# Finding the biaxial strain in the (001) plane that gives TaNbAs2 (Imm2) a target maximum zone-centre phonon frequency without LO shift

The question is at which biaxial strain in the (001) plane the maximum zone-centre phonon frequency without LO shift of TaNbAs2 (Imm2) reaches 280.7 cm⁻¹, within 0.6 cm⁻¹. This is answered by calculations with PBEsol in VASP 6.6.1. Runs can only be performed at the following settings: -1, -0.5, 0, +0.5 and +1 %.

A first calculation was made at 0 %, giving 274.4 cm⁻¹. The value is below the target. Since a single run does not show which way to go, a second one was made at +1 %, giving 268.8 cm⁻¹. From a straight line through the two most recent results, the target should be met near −1.13 %. The run was made at −1 %, the nearest possible setting, giving 280.8 cm⁻¹. With this, the tolerance is satisfied and the search was stopped.